To identify the share of O replaced by S giving a density of 3.580 g/cm³ (tolerance 0.020 g/cm³) for Ge2SnO6 (C2), we performed PBEsol calculations in GPAW 26.7.0 at several settings. Runs are available at 0, 33.3, 66.7, 83.3 and 100 % and at no other settings.

We began at 33.3 %, which yields 4.123 g/cm³.

The value is too high. A further run at 66.7 % was needed to determine the direction of the trend, and gives 3.665 g/cm³.

This moves towards the target but does not reach it. Continuing in the same direction to 100 % yields 3.519 g/cm³.

From the last two runs, a linear estimate puts the target at approximately 86 %. At 83.3 %, the closest available setting, the value is 3.579 g/cm³.

This meets the target within the tolerance, and the search is therefore complete.